Among 9 crystals of space group P-6m2, the search is for a crystal with a maximum zone-centre phonon frequency without LO shift of 255.75 cm⁻¹, allowing 6.00 cm⁻¹. Each candidate's maximum zone-centre phonon frequency without LO shift is computed in turn with MACE-MPA-0 in MACE 0.3.16.

Each candidate's mean atomic mass is known from the outset and appears in the table below.

\begin{tabular}{lr}
\hline
candidate & mean atomic mass (u) \\
\hline
Ni3Au3Sn2 & 125.6 \\
Pt4SiGe & 146.8 \\
Fe2CoPt & 91.4 \\
LiScS2 & 29.0 \\
ScAlN2 & 25.0 \\
ZnHgS2 & 82.5 \\
BaSrSn2S6 & 65.5 \\
TbSnAs & 117.5 \\
Ni2Pt2SiGe & 101.4 \\
\hline
\end{tabular}

Among crystals of space group P-6m2, previous calculations indicate that a higher mean atomic mass usually goes with a lower maximum zone-centre phonon frequency without LO shift. This trend informs which candidate to examine next.

For TbSnAs, the first crystal examined, the result is 153.80 cm⁻¹.

The last result lies below the target, which points to a crystal with a lower mean atomic mass. Fe2CoPt, at 91.4 u, produces 208.12 cm⁻¹.

Linear estimation gives a mean atomic mass of about 68.5 u for the target. Among the candidates left, BaSrSn2S6 lies nearest at 65.5 u, and its result is 328.08 cm⁻¹.

A linear estimate from the last two results gives a mean atomic mass of about 81.1 u. ZnHgS2 is nearest among those left. Its mean atomic mass is 82.5 u, and it gives 258.38 cm⁻¹.

This crystal fulfils the requirement, and no further candidates need to be examined.